The effective hole mass of 12 crystals of four elements is not yet known. One with 0.355 mₑ, within 0.050 mₑ, is wanted. They are calculated one at a time with r2SCAN in VASP 6.6.1. The band gap of each candidate is known from earlier calculations. The table lists it.

```
candidate,band gap (eV)
Al3In3As5P (Cm),1.230
CaY4CdSe8 (F-43m),1.751
Al3Ga3Sb2As4 (Cm),1.045
TaNbAl2O8 (Cmmm),2.028
AlGaB2N4 (R3m),3.236
MgSnPbS3 (P3m1),0.348
Al2GaB3As6 (P3m1),0.408
AlIn3Sb2P2 (C2),0.369
Cd8Te3Se4S (P3m1),0.823
MgSc4ZnO8 (F-43m),4.185
Hf2SiGeO8 (I-4),5.146
Zn3Cd2SeS4 (R3m),1.737
```

Earlier results for crystals of four elements show that a larger band gap mostly goes with a larger effective hole mass. This guides the choice among the candidates.

The search starts with AlIn3Sb2P2, whose effective hole mass is 0.123 mₑ.

That is too low. The next candidate has a larger band gap. It is Al3Ga3Sb2As4, at 1.045 eV, and it gives 0.173 mₑ.

Joining the last two results with a straight line gives a target band gap of about 3.506 eV. Next is AlGaB2N4, the closest left at 3.236 eV. It gives 0.637 mₑ.

A straight line through the last two results reaches the target at a band gap near 1.904 eV. The closest candidate still left is TaNbAl2O8 (2.028 eV), which gives 1.633 mₑ.

The rule of thumb fails for TaNbAl2O8, since the result moved away from the target. More than the band gap plays a role. The search goes on. Being above the target, this result points to a smaller band gap. Al3In3As5P, with 1.230 eV, was therefore calculated next and gives 0.236 mₑ.

The linear estimate from the last two results is a band gap of about 1.298 eV. Among the remaining candidates, Zn3Cd2SeS4 is nearest, with 1.737 eV. The result is 0.370 mₑ.

This crystal is the one sought. No further candidates need checking.